### Finding a target ionisation energy among films with (001) faces

We search 12 films with (001) faces for an ionisation energy of 7.0 eV, within 0.1 eV. Each candidate is calculated in turn with PW91 in SIESTA. The crystal structures had been relaxed with PBEsol before these calculations.

The following table lists the band gap of the candidates. All values come from earlier calculations.

```
candidate       crystal structure                    film  band gap (eV)
SiGeO4(001)                  P2_1                  21.1 Å            2.7
LiAlO2(001)              P4_12_12                   9.4 Å            3.9
TiO2(001)                    C2/m                  18.8 Å            2.5
NaClO4(001)                  Cmcm                   7.1 Å            5.8
HfSO(001)                   P2_13                   8.5 Å            2.1
MnO2(001)                    Pnma                   4.6 Å            0.6
OsSe2(001)                   Pa-3                   8.9 Å            0.3
AlInSi2O7(001)                  –  9 Å, In at the surface            2.2
ScAlSi2O7(001)                  –  9 Å, Sc at the surface            2.7
MgGeO3(001)                  C2/c                   5.1 Å            2.8
Pb2P2S7(001)                   C2                  21.8 Å            2.0
HfO2(001)                  P2_1/c                   5.2 Å            4.3
```

Among films with (001) faces, earlier results link a larger band gap to a higher ionisation energy in most cases. This guides the search. First comes MgGeO3(001). Its result is 6.2 eV. Too low. The next candidate should have a larger band gap. LiAlO2(001), at 3.9 eV, gives 6.4 eV. The value falls short of the target. A larger band gap is called for. HfO2(001) has 4.3 eV and gives 7.0 eV. This crystal meets the target of 7.0 eV. No more candidates need testing.